**Target change in volume per atom for Ni2SbAs (P-6m2) and the pressure that gets there**

We want the pressure that brings the change in volume per atom of Ni2SbAs (P-6m2) to -3.75 %, give or take 0.20 %. Calculations with PBEsol, run in VASP 6.6.1, are used to find it. Worth bearing in mind that runs are limited to 2, 4, 6 and 8 GPa.

We begin at 2 GPa, which gives -1.35 %. Value too high on the first run, at the limit of the range. With only one side left to try, 4 GPa is the obvious next step. It returns -2.63 %. The last two runs, joined by a straight line, point to roughly 5.8 GPa. Running at 6 GPa, the nearest available, gives -3.81 %. This meets the target of -3.75 % to within the tolerance, and the search ends.

All runs so far, in the order they were made:

| pressure (GPa) | change in volume (%) |
|---|---|
| 2 | -1.35 |
| 4 | -2.63 |
| 6 | -3.81 |